# A screen of crystals of space group R-3m by band gap

In this part we want to find which of 13 crystals of space group R-3m has a band gap of 3.67 eV, within 0.10 eV. The band gap is calculated for one candidate at a time with HSE03 in VASP 6.6.1. For the crystal structures we relied on a previous relaxation done with PBEsol. For every candidate the mean atomic mass is already known, and we list it here.

```
candidate	mean atomic mass (u)
Pb5TeSe2S2	138.6
Si3Ge2	45.9
Ga3AlN4	36.5
KNa4AgSb2	60.3
LiCrO2	22.7
CsLaS2	84.0
CuScO2	35.1
Sc3InN4	38.2
YOF	41.3
AgHF2	36.7
Pb4SeS3	125.5
NaCoO2	28.5
KNa4AuSb2	71.4
```

Our choice was guided by earlier results for crystals of space group R-3m, where those with a higher mean atomic mass mostly have a smaller band gap. We started with CuScO2, which gives 3.36 eV. Since this is too low, the next candidate should have a lower mean atomic mass. We chose NaCoO2 (28.5 u) and got 3.73 eV. This matches 3.67 eV within the tolerance, so the search is over.